### Target mean nearest-neighbour distance for CoNiPd2Ge4 (Pm) and the pressure that yields it

The mean nearest-neighbour distance of CoNiPd2Ge4 (Pm) depends on the pressure. Which pressure gives 2.360 Å, within 0.002 Å? LDA calculations in the unnamed code are used to find out. Runs are available only at 0, 3, 6, 9 and 12 GPa.

The first run is at 0 GPa. It gives 2.371 Å. So far the value is too high. The search moves to 6 GPa because pressure usually brings the atoms closer together. Result: 2.349 Å. A straight line through the two latest runs meets the target at about 3.0 GPa. At 3 GPa, the nearest setting, the run gives 2.360 Å. The run at 3 GPa gives 2.360 Å, which meets the target. Total: three runs.